## Crystals of three elements and the search for a wanted maximum instantaneous d-shell moment

We look among 9 crystals of three elements for one whose maximum instantaneous d-shell moment equals 0.63 μB to within 0.04 μB. Each candidate in turn receives a PBEsol+DMFT calculation in w2dynamics. Before these calculations, we relax the crystal structures with r2SCAN. DMFT describes the paramagnet at 600 K. Earlier calculations give the maximum lasting d-shell moment of each candidate, as the following table lists.

```
candidate  structure  max. lasting moment of a d shell (μB)
V2SnC       P6_3/mmc                                    0.2
MnWB4         P2_1/m                                    0.9
Fe2CoSi        F-43m                                    2.4
VGaO3            R3c                                    2.0
ZrTiGe        P4/nmm                                    0.2
InCuPd2      Heusler                                    0.0
Zr6NiSn2       P-62m                                    0.0
Ti3SbO2        P-3m1                                    0.3
TiGeO4        I4_1/a                                    0.0
```

The choice of candidates draws on earlier results for crystals of three elements: within this group, a larger maximum instantaneous d-shell moment mostly accompanies a larger maximum lasting d-shell moment. We take V2SnC first and obtain a maximum instantaneous d-shell moment of 1.82 μB. Since the result exceeds the target, the next candidate has a smaller maximum lasting d-shell moment. We take InCuPd2 (0.0 μB) and find 0.65 μB. The result meets the target of 0.63 μB, so this crystal is the one sought.